### Worked example: tuning the density of PtSi (Pnma) through the biaxial strain in the (010) plane

Suppose we need PtSi (Pnma) with a density of 12.59 g/cm³, within 0.01 g/cm³. Which biaxial strain in the (010) plane achieves this? Calculations with PBEsol in VASP 6.6.1 will tell. Calculations are available only at the following settings: -2.25, -1.5, -0.75 and 0 %.

The first run, at -2.25 %, gives 12.68 g/cm³. Recall that stretching a crystal usually lowers its density. The value so far being too high, the next run takes -1.5 %, and the result is 12.59 g/cm³. With this result inside the tolerance, the search ends after two runs.